**Selection of a crystal from crystals that contain phosphorus by its shear modulus**

Sought: a crystal among 11 crystals that contain phosphorus whose shear modulus is 133.82 GPa, within 4.00 GPa. The shear modulus is obtained with r2SCAN in VASP 6.6.1, for one candidate at a time. For each candidate, the volume per atom had already been calculated. These values are collected in the table below.

| candidate | structure | volume per atom (Å³) |
|---|---|---|
| Ba3P | P6_3/mcm | 58.76 |
| MoP | WC type | 14.42 |
| LuNiP | half-Heusler | 16.54 |
| Sr6BiPN2 | Fm-3m | 27.29 |
| Be2SiGeAs2P2 | P1 | 18.18 |
| ScNiP | half-Heusler | 15.08 |
| AlIn2P3 | I-4m2 | 23.82 |
| MgSiP2 | I-42d | 20.78 |
| GaBPN | Pmn2_1 | 11.71 |
| RuAsP | Pmn2_1 | 15.69 |
| MoP | Pnma | 14.54 |

For crystals that contain phosphorus, earlier results indicate that the shear modulus mostly falls as the volume per atom rises. Candidates were therefore chosen on this basis.

The calculation for the first candidate, MoP (Pnma), yields 120.03 GPa. The last value lies below the target. Moving to a smaller volume per atom, GaBPN (11.71 Å³) is calculated, and 132.10 GPa is obtained. The target of 133.82 GPa is matched within the tolerance by this crystal, and the search was closed after two runs.